# Biaxial strain in the (001) plane as a route to a target mean nearest-neighbour distance in NiGe (Pnma)

Calculations with PBEsol in GPAW 26.7.0 are used to find the biaxial strain in the (001) plane at which NiGe (Pnma) has a mean nearest-neighbour distance of 2.3307 Å. A deviation of up to 0.0010 Å is accepted. Only 0, +1, +2 and +3 % are possible as settings for the runs.

Starting at 0 %, the calculation gives 2.3239 Å. The current result is too low, and stretching a crystal usually moves its atoms apart. The search therefore continues with +2 %, which gives 2.3379 Å. A straight line through the last two points crosses the target at about +1.0 %. Of the available settings, +1 % is nearest. It gives 2.3309 Å. That meets the target within the tolerance, so the search finishes with three runs.